The question is which strain along [100] under uniaxial stress gives Sr2NbRuO6 (P4/mmm) a density of states near the Fermi level of 0.248 states/eV per atom, allowing a deviation of 0.003 states/eV per atom. I answer it with Quantum ESPRESSO, at the PBE level. Calculations can be done at -4.5, -3, -1.5 and 0 % and at no other settings.

The run at 0 % comes first and gives 0.241 states/eV per atom. I began at an extreme setting, and the value came out too low. That leaves the settings on a single side, and of these I take -3 % next. The result is 0.298 states/eV per atom.

The results at -3 % and 0 % fall on either side of the target. A run at -1.5 %, in between, gives 0.248 states/eV per atom. This result lies close enough to 0.248 states/eV per atom, and the search ends after three runs.